The task is to find a crystal with a Fermi velocity of 14.6 ×10⁵ m/s, within 0.5 ×10⁵ m/s, among 12 crystals with the Heusler structure. Calculations run one by one with PBEsol in Quantum ESPRESSO 7.5. Table of mean nearest-neighbour distances, one per candidate, from earlier calculations:

| candidate | mean nearest-neighbour distance (Å) |
|---|---|
| LiGa2Ir | 2.602 |
| Ni2MoSn | 2.620 |
| Ni2OsSi | 2.475 |
| LiNi2Si | 2.372 |
| LiNi2Ge | 2.424 |
| Zn2CdAg | 2.751 |
| CoCu2Sn | 2.585 |
| In2NiSn | 2.990 |
| Ga2CuIr | 2.601 |
| LiZn2Ag | 2.652 |
| LiNi2Sn | 2.562 |
| Cu2PdSn | 2.659 |

Guide for this search: among crystals with the Heusler structure, those with a larger mean nearest-neighbour distance mostly have a higher Fermi velocity. This comes from earlier results.

First: LiGa2Ir. Result: 8.2 ×10⁵ m/s. The value is too low, so the search moves to a larger mean nearest-neighbour distance. Zn2CdAg has 2.751 Å, and its result is 15.7 ×10⁵ m/s. A straight line through the last two results puts the target at a mean nearest-neighbour distance of about 2.729 Å. Cu2PdSn comes nearest among those left, at 2.659 Å. It gives 9.7 ×10⁵ m/s. Search ended without a match. From the results so far and the search rule, the wanted crystal should have a mean nearest-neighbour distance between 2.659 Å and 2.751 Å. No untried candidate has a mean nearest-neighbour distance in that range. Closest result: Zn2CdAg, at 15.7 ×10⁵ m/s.